# Adjusting the shear strain between [001] and [110] to obtain a chosen mean nearest-neighbour distance for ZnTe (zinc blende)

The question addressed by these r2SCAN+D3(BJ)-ATM calculations in the unnamed code is at which shear strain between [001] and [110] the mean nearest-neighbour distance of ZnTe (zinc blende) equals 2.629 Å, within a tolerance of 0.001 Å. Runs can be performed at 0, +1.5, +3 and +4.5 %, and at no settings in between.

Starting from +3 %, the first result is 2.623 Å. To learn which way the value moves, a second run is made at 0 %, since the result so far is too low. This run gives 2.635 Å. A straight line through the last two runs reaches the target at about +1.5 %. The nearest available setting is +1.5 %, which gives 2.629 Å. The value is close enough to the target, and the search ends after three runs.